Using rev-vdW-DF2 in VASP 6.6.1, runs at several settings of the pressure are made until the volume per atom of CrPCl (P-6m2) lies within 0.090 Å³ of 18.923 Å³. The available settings are limited to 0, 1, 2 and 4 GPa.

The search begins at 0 GPa, with a result of 20.066 Å³. So far the value is too high. The next setting, 2 GPa, is chosen on the side indicated by the fact that pressure lowers the volume per atom, and it gives 18.965 Å³. The result lies within the tolerance, so the search stops here.